**Selecting a crystal by electron affinity from films with (010) faces**

We search 14 films with (010) faces for an electron affinity of 3.64 eV, within 0.10 eV, running HSE06 in VASP on a single candidate at each step. The table below collects the band gap of the candidates from earlier calculations.

```
candidate	crystal structure	film	band gap (eV)
NbAlO4(010)	P2_12_12	7.4 Å	3.92
Mg2CdSe3(010)	Cc	12.7 Å	3.10
Li3AlGa2O6(010)	Cm	4.6 Å	3.95
ThZrTiO6(010)	Cm	7.8 Å	5.05
Ag2SiTe3(010)	Cmc2_1	11.4 Å	1.51
CaAl2O4(010)	P2_1/m	3.8 Å	5.08
SrN6(010)	Fddd	14.4 Å	4.75
HfO2(010)	Pnma	9.9 Å	5.36
CaO2(010)	C2/c	8.9 Å	3.18
Cu2SiSeS2(010)	Imm2	22.0 Å	1.40
SrW2O6(010)	C2/m	17.6 Å	2.62
SiGeN2O(010)	Cc	11.3 Å	3.97
BaMgF4(010)	Cmc2_1	21.9 Å	8.57
Al3Ga3Sb2As3P(010)	Cm	18.4 Å	1.34
```

The choice follows a trend in earlier results for films with (010) faces: where the band gap is larger, the electron affinity is mostly smaller.

The first candidate is Cu2SiSeS2(010), with an electron affinity of 3.87 eV.

To bring the result down toward the target, we choose a larger band gap: Ag2SiTe3(010) with 1.51 eV, giving 4.01 eV.

With Ag2SiTe3(010), the result moves the wrong way despite the rule of thumb. Other factors besides the band gap matter, and the search goes on. To bring the result down toward the target, we choose a larger band gap: SrW2O6(010) with 2.62 eV, giving 4.17 eV.

The value for SrW2O6(010) departs from the target instead of approaching it, so the band gap alone does not guide the search reliably. Further candidates follow. Since the value is too high, the next choice is CaO2(010), with a larger band gap of 3.18 eV. The calculation returns 1.13 eV.

From a straight line through the two latest points, the target lies at a band gap of about 2.72 eV. Among the rest, Mg2CdSe3(010) with 3.10 eV is closest. It returns 3.65 eV.

That identifies the crystal in question, which ends the search after five runs.